Among 8 crystals that contain chlorine, the aim is to find one with an elastic constant C11 of 30.5 GPa, within 2.0 GPa, by calculating the elastic constant C11 with PBE+D3 in CP2K 2026.2 for one candidate after another.

Earlier calculations provide the volume per atom for every candidate, as collected in the following table.

<table>
<tr><th>candidate</th><th>structure</th><th>volume per atom (Å³)</th></tr>
<tr><td>Li2CdCl4</td><td>spinel</td><td>21.59</td></tr>
<tr><td>NaCl</td><td>rock salt</td><td>22.92</td></tr>
<tr><td>CsRbCl2</td><td>R-3m</td><td>41.92</td></tr>
<tr><td>LiCl</td><td>rock salt</td><td>16.52</td></tr>
<tr><td>SnPbCl6</td><td>R3</td><td>30.13</td></tr>
<tr><td>RbCl</td><td>rock salt</td><td>38.39</td></tr>
<tr><td>KCl</td><td>rock salt</td><td>32.57</td></tr>
<tr><td>AgCl</td><td>rock salt</td><td>21.31</td></tr>
</table>

Since earlier results for crystals that contain chlorine show a larger volume per atom mostly going with a lower elastic constant C11, the candidates are chosen accordingly.

1. Calculated first, LiCl gives 62.2 GPa.
2. Since the result is too high, the next candidate has a larger volume per atom. This is KCl, at 32.57 Å³, and it gives 35.2 GPa.
3. By a linear estimate from the last two results, the target corresponds to a volume per atom of about 35.36 Å³. The closest remaining candidate, RbCl at 38.39 Å³, gives 30.0 GPa.

Since this is within the tolerance of the target value, this crystal is the one that was looked for, found after three runs.